Calculations with PBE, performed in Quantum ESPRESSO for one candidate at a time, are used to find which of 10 point defects in crystals that contain arsenic has a change in volume per atom of −3.555 % to within 0.200 %.

Values of the distance to the site's neighbours from earlier calculations are listed below for all candidates.

```
candidate	crystal structure	defect	mean distance to neighbours (Å)
InAs	zinc blende	Al-doped, cell of 32 atoms	2.5155
Ga2In2As3P	R3m	Sn-doped, cell of 32 atoms	2.7093
Cd2AsCl	P3m1	5.56% Cu, −1.2% biaxial strain in the (0001) plane	2.3474
Al2AsP	R3m	Zn-doped, cell of 32 atoms	2.4596
AlIn2As3	P3m1	Ge-doped, cell of 24 atoms	2.6104
Ga3As2P	P3m1	N-doped, cell of 24 atoms	2.1111
AlGa4As4P	R3m	Sb-doped, cell of 30 atoms	2.6140
Ga3In3As4P2	C222	Si-doped, cell of 24 atoms	2.5078
Tl3AsO4	P6_3	Si-doped, cell of 32 atoms	1.6549
Ga5As2PN2	Cm	20% Si	1.7680
```

For point defects in crystals that contain arsenic, earlier results indicate that the change in volume per atom is mostly larger where the distance to the site's neighbours is larger. This trend is used to choose the next candidate.

The first calculation, for Zn-doped Al2AsP, gives −0.131 %. As the result exceeds the target, the next candidate should have a smaller distance to the site's neighbours. Ga5As2PN2 with 20% Si, at 1.7680 Å, is chosen and yields −0.760 %. This is too high, so a crystal with a smaller distance to the site's neighbours is taken next. The choice is Si-doped Tl3AsO4, with a distance to the site's neighbours of 1.6549 Å, and it gives −3.439 %. For Si-doped Tl3AsO4 the result is −3.439 %, sufficiently close to −3.555 %, and the search concludes after three runs.